Which of 11 crystals that contain molybdenum has a shear modulus of 161.2 GPa, within 5.0 GPa? The shear modulus is calculated for one candidate at a time with PET-OMAD-S in UPET 0.3.1.

The following values of formation energy come from earlier calculations on the candidates.

| candidate | formation energy (eV/atom) |
|---|---|
| ZrNb2MoN4 (P-3m1) | -1.1012 |
| MoGe2 (I4/mmm) | -0.2435 |
| TaW2Mo (Cmm2) | -0.0411 |
| NbMoSi4 (C2/m) | -0.5784 |
| Hf2NbMoN4 (P-6m2) | -1.3463 |
| V3Mo (Fm-3m) | -0.0794 |
| HfTa2MoC4 (Pmm2) | -0.5876 |
| W2MoSi6 (Immm) | -0.4960 |
| TiTa4Mo5 (P4/mmm) | -0.1421 |
| TiMo (Cmmm) | -0.0929 |
| IrMoGe2 (P2_1) | -0.2247 |

For crystals that contain molybdenum, earlier results suggest that the formation energy and the shear modulus mostly move in opposite directions. Candidates with a higher formation energy are therefore expected to have a lower shear modulus.

The first run is for NbMoSi4 and gives 131.7 GPa. The result lies below the target, which points to a lower formation energy. The next candidate is HfTa2MoC4, with -0.5876 eV/atom, and it gives 148.4 GPa. Since the value is too low, the next crystal should have a lower formation energy. The choice is ZrNb2MoN4, at -1.1012 eV/atom, and it yields 164.2 GPa. This value satisfies the tolerance, and the search among the crystals stops with this one.